# Picking one of the crystals that contain gallium by its band gap

We search 13 crystals that contain gallium for a band gap of 1.040 eV, allowing 0.060 eV either way. One candidate at a time, the band gap is calculated with LAK in VASP. The atomic positions and cell shapes were relaxed in advance, using r2SCAN. The mean atomic mass of the candidates is already available and is listed here.

| candidate | mean atomic mass (u) |
|---|---|
| Al2GaIn5N8 (Cm) | 50.6 |
| SrGaSiH (P3m1) | 46.6 |
| Ga2AsN (P-4m2) | 57.1 |
| GaInP2 (R-3m) | 61.6 |
| Ga7InN8 (Cmmm) | 44.7 |
| GaIn3P4 (P3m1) | 67.3 |
| Ga5Pb3 (C222) | 121.3 |
| Ga3Fe (P4_2/mnm) | 66.3 |
| Nb2GaC (P6_3/mmc) | 66.9 |
| Al2GaBiAs2 (I-4m2) | 80.4 |
| Ga2InBN4 (P3m1) | 40.1 |
| GaPt3 (I4/mcm) | 163.7 |
| AlGa3InP5 (R3m) | 50.6 |

Among crystals that contain gallium, a higher mean atomic mass usually goes with a smaller band gap, according to earlier results. This helps us decide which candidate to try next. Starting with Ga2InBN4, we find a band gap of 1.527 eV. That is too high, so next we take a crystal with a higher mean atomic mass: Ga3Fe, whose mean atomic mass is 66.3 u. It gives 0.785 eV. Joining the last two results with a straight line points to a mean atomic mass of about 57.3 u. Among the remaining crystals, Ga2AsN is closest with 57.1 u. It yields 0.000 eV. The result for Ga2AsN moved away from the target, against the rule of thumb, so mean atomic mass is not all that matters. The search goes on. We are too low, which points to a crystal with a lower mean atomic mass. With 44.7 u, Ga7InN8 fits, and it gives 1.005 eV. With that, this crystal meets the target of 1.040 eV, and no further candidates need checking.